One at a time, candidates from 11 point defects in crystals that contain iridium are calculated with PBEsol in VASP, until one shows a substitution energy of 1.64 eV within 0.06 eV.

For each candidate, the change in volume per atom is already known from earlier calculations:

```
candidate,crystal structure,defect,change in volume (%)
InIr3,Cu3Au type,"Zn-doped, cell of 32 atoms",-1.01
IrMo3,Pm-3n,"Ni-doped, cell of 32 atoms",-0.76
AlCuIr,Pmmm,"Ni-doped, cell of 24 atoms",-0.39
Al4NiPtIrRu,Pmmm,"Au-doped, cell of 32 atoms",0.69
PtIrMo6,Pm-3,"Au-doped, cell of 32 atoms",0.40
CoIrSi4,P4/mmm,"Au-doped, cell of 24 atoms",1.73
Al3CoCuIr,P4mm,"Ga-doped, cell of 24 atoms",0.13
Ti6AuIr,Pm-3,"Cd-doped, cell of 32 atoms",0.77
PtIr7,Cmmm,"Pd-doped, cell of 32 atoms",-0.14
Ir3W,P6_3/mmc,"Re-doped, cell of 24 atoms",-0.22
GaIr,CsCl type,"Si-doped, cell of 32 atoms",-0.25
```

For point defects in crystals that contain iridium, earlier results suggest that the substitution energy is mostly higher where the change in volume per atom is larger. The choice of candidates follows this trend.

1. First, Re-doped Ir3W is calculated. Its substitution energy is 0.95 eV.
2. To bring the value up, a crystal with a larger change in volume per atom is chosen: Au-doped Al4NiPtIrRu, at 0.69 %. It gives 1.56 eV.
3. A straight line through the last two results puts the target at a change in volume per atom of about 0.81 %. Among the crystals left, Cd-doped Ti6AuIr comes nearest, at 0.77 %, and gives 1.68 eV.

That matches the target of 1.64 eV, and the search stops with this crystal.